### Screening crystals that contain zinc by longitudinal speed of sound

Calculations with SevenNet-0 in SevenNet search 15 crystals that contain zinc for a longitudinal speed of sound of 7.0 km/s, within 0.1 km/s, one candidate at a time. Previous calculations fix the mean nearest-neighbour distance of every candidate. The table below gathers these results.

| candidate | structure | mean nearest-neighbour distance (Å) |
|---|---|---|
| YZn | CsCl type | 3.1017 |
| LaZnGa | P-6m2 | 2.8485 |
| MgZnSi2O6 | R3 | 1.8273 |
| TaZnO3 | cubic perovskite | 2.1646 |
| ZnCd2TeSeS | Pmm2 | 2.5850 |
| MgZn2 | cubic Laves | 2.7656 |
| Mg2Zn5CdO8 | R3m | 2.0091 |
| Zn4Cd3O7 | Imm2 | 2.0548 |
| ZnCd2O3 | P-6m2 | 2.2047 |
| MgZnGe4O10 | Amm2 | 1.8854 |
| MgZn2Cd2O5 | Cm | 2.0430 |
| RbZnF3 | cubic perovskite | 2.2681 |
| Mg3ZnSe4 | Pm-3m | 2.7445 |
| ZnSnSbAs | I2_12_12_1 | 2.5873 |
| NbZn3 | Cu3Au type | 2.7912 |

The choice follows a trend from earlier results for crystals that contain zinc: those with a larger mean nearest-neighbour distance mostly have a lower longitudinal speed of sound.

The first candidate is YZn, and its longitudinal speed of sound is 4.0 km/s. Since the value is too low, the search moves to ZnCd2O3, whose mean nearest-neighbour distance is smaller at 2.2047 Å. Its result is 4.8 km/s. The value lies below the target, and MgZnSi2O6, with a smaller mean nearest-neighbour distance of 1.8273 Å, comes next. The calculation yields 8.2 km/s. The linear estimate from the two latest results points to a mean nearest-neighbour distance near 1.9605 Å. The closest remaining candidate is Mg2Zn5CdO8, at 2.0091 Å, which yields 5.8 km/s. A straight line through the last two results puts the target at a mean nearest-neighbour distance of about 1.9182 Å. Of the candidates left, MgZnGe4O10 comes nearest with 1.8854 Å, and it gives 7.0 km/s. This crystal is the one the search looks for, so the search ends.